# Finding the strain along [010] under uniaxial stress that sets the volume per atom of Si7GeSn4 (Cm)

We look for the strain along [010] under uniaxial stress at which Si7GeSn4 (Cm) has a volume per atom of 23.76 Å³, within 0.02 Å³. The runs use LDA in CP2K 2026.2. Calculations exist for -2, -1, 0, +1 and +2 % and for no other settings.

A first calculation at +2 % returns 24.05 Å³. So far the result is too high. We know that stretching a crystal usually gives it more volume. This points to 0 %, which gives 23.80 Å³. Still short of the target. We go on to -2 %, which gives 23.57 Å³. Between -2 % and 0 % the value crosses the target. The next run, at -1 %, gives 23.68 Å³. Between -1 % and 0 % there is no further setting to try. Their results enclose the target of 23.76 Å³, yet neither meets the tolerance. The best is 0 %, at 23.80 Å³. A linear estimate puts the target at about -0.3 %.